The task is to pick out, among 15 crystals that contain selenium, one with a band gap of 1.8 eV, within 0.2 eV. Each candidate is calculated in turn with TASK in GPAW. The geometry of each crystal came from an earlier relaxation with LDA, a method other than the one used for the values here.

The table below lists the mean atomic mass of each candidate, which is already known.

```
candidate     structure  mean atomic mass (u)
Hg6SeS5            P3m1                   120
Mg4TeSe3             Cm                    58
Hg6Te3SeS2           Cm                   144
Cd6SeS5            P3m1                    76
Zn4TeSe3             Cm                    78
Pb3TeSeS           P3m1                   143
Y2CdSe4          spinel                    87
Cd6Te3SeS2           Cm                   100
LiBSe2             P3m1                    44
Mg6SeS5            P3m1                    32
ZrHf2TiSe8        P-42m                    94
Mg5Zn3Te2Se6         P1                    65
Zn6SeS5            P3m1                    53
Sc2GeTe3Se         Imm2                    89
GaInSe2          I4/mcm                    86
```

Past results for crystals that contain selenium suggest that a higher mean atomic mass mostly comes with a smaller band gap. The search leans on that tendency when picking candidates.

The calculation begins with Pb3TeSeS and returns 1.2 eV.

Being too low, the result points towards a lower mean atomic mass, so Hg6SeS5 is tried next. Its mean atomic mass is 120 u, and it yields 0.3 eV.

With Hg6SeS5, the value went the wrong way, which shows that the mean atomic mass is not the only thing that matters. Even so, the search carries on. Being too low, the result points towards a lower mean atomic mass, so Sc2GeTe3Se is tried next. Its mean atomic mass is 89 u, and it yields 0.5 eV.

The value lies below the target. A lower mean atomic mass is needed, and Mg5Zn3Te2Se6, with 65 u, gives 3.5 eV.

A linear estimate places the target at a mean atomic mass of around 79 u, so the next candidate is Zn4TeSe3, whose mean atomic mass is 78 u. It gives 2.5 eV.

On a linear estimate from the last two results, the target lies at a mean atomic mass near 87 u. Y2CdSe4, with 87 u, is the closest of the remaining crystals and gives 1.7 eV.

With that, the target of 1.8 eV is met within the tolerance, and the search has found its crystal after six runs.